# Searching crystals of space group Pmn2_1 for a given longitudinal speed of sound

The task is to pick from 8 crystals of space group Pmn2_1 the one whose longitudinal speed of sound comes within 0.100 km/s of 4.142 km/s. Calculations with MACE-MPA-0 in MACE 0.3.16 are run for one candidate at a time.

For each candidate, the volume per atom has been calculated before, and we gather these values in the table below.

| candidate | volume per atom (Å³) |
|---|---|
| Zr2SiPb | 21.43 |
| Pd2SiGe | 15.52 |
| OsAsP | 15.99 |
| Al2PN | 14.82 |
| Nb2AsP | 16.48 |
| Li3SbO4 | 12.06 |
| TiNbO4 | 11.50 |
| ZrVCo2Si2 | 13.54 |

For crystals of space group Pmn2_1, earlier results indicate that volume per atom and longitudinal speed of sound mostly run against each other. A larger volume per atom tends to mean a smaller value of longitudinal speed of sound, and we let this steer the search. The first candidate is Al2PN, and its longitudinal speed of sound comes out as 8.088 km/s. This is too high, so we turn to a crystal with a larger volume per atom: Nb2AsP, whose volume per atom is 16.48 Å³. It gives 6.690 km/s. The value lies above the target, so the next candidate should have a larger volume per atom. We take Zr2SiPb, with 21.43 Å³, and obtain 4.169 km/s. The result meets the condition, so this is the crystal sought, found after three runs.